**Finding a target shear modulus among crystals that contain germanium**

8 crystals that contain germanium. Looking for a shear modulus of 32.78 GPa (within 2.00 GPa). One calculation per candidate, PET-OMat-S in UPET. Known from earlier runs: the mean nearest-neighbour distance of each candidate. See the table.

| candidate | mean nearest-neighbour distance (Å) |
|---|---|
| Si2Ge7Sn3 (Cm) | 2.52 |
| MgGeN2 (R-3m) | 2.10 |
| CoPdGe2 (Pmn2_1) | 2.42 |
| CoPtSiGe (Pmm2) | 2.39 |
| ZnGeN2 (P3m1) | 1.89 |
| CdNi4Ge (P-6m2) | 2.44 |
| ScGeSbS4 (Cmme) | 2.65 |
| Ca2CuGe (Amm2) | 2.72 |

For crystals that contain germanium, a larger mean nearest-neighbour distance mostly goes with a lower shear modulus. That is from earlier results. We use it to pick the next candidate. First candidate: ZnGeN2. Shear modulus: 80.03 GPa. Too high. Next comes CoPtSiGe, whose mean nearest-neighbour distance is larger at 2.39 Å. Its result is 55.35 GPa. Over target, so larger mean nearest-neighbour distance next. Candidate Si2Ge7Sn3, mean nearest-neighbour distance 2.52 Å. Result: 33.88 GPa. This is the one. We stop here.